The aim is to find the thickness of a hydrogen-capped film with (111) faces at which the band gap of Si (diamond) reaches 1.49 eV, within 0.03 eV. This is determined by a series of HSE06@PBE calculations in GPAW 26.7.0. The geometries were taken from an earlier relaxation with PBEsol. Calculations are available only at the following settings: 6.3, 9.4, 12.6 and 15.7 Å.

The search begins at 6.3 Å, where the result is 2.05 eV.

The first run lay at the limit of the available settings, and its value is too high. Of the settings left, 12.6 Å is taken next. The result is 1.56 eV.

The last step moved in the right direction but not far enough. The next run is therefore made further on, at 15.7 Å, and gives 1.47 eV.

The result lies within the tolerance, so the search is concluded.

The complete set of runs, arranged in the order in which they were made, is given in the table below.

| thickness (Å) | band gap (eV) |
|---|---|
| 6.3 | 2.05 |
| 12.6 | 1.56 |
| 15.7 | 1.47 |